# BaSnO3 (cubic perovskite): finding the biaxial strain in the (111) plane that gives a wanted volume per atom

The aim here is to find the biaxial strain in the (111) plane at which BaSnO3 (cubic perovskite) has a volume per atom of 14.435 Å³, to within 0.040 Å³. The runs were done with PBEsol in GPAW. Bear in mind that we can only look at -2, -1, 0, +1 and +2 %, since those are the settings for which runs can be done here.

At -1 %, the starting point, the result is 13.828 Å³.
The value so far is too low. Since stretching a crystal usually gives it more volume, the next setting to try is +1 %, which gives 14.216 Å³.
A straight line through the last two runs reaches the target at about +2.1 %. The nearest available setting is +2 %, which gives 14.417 Å³.
The search is finished: the result lies within the tolerance, reached in three runs.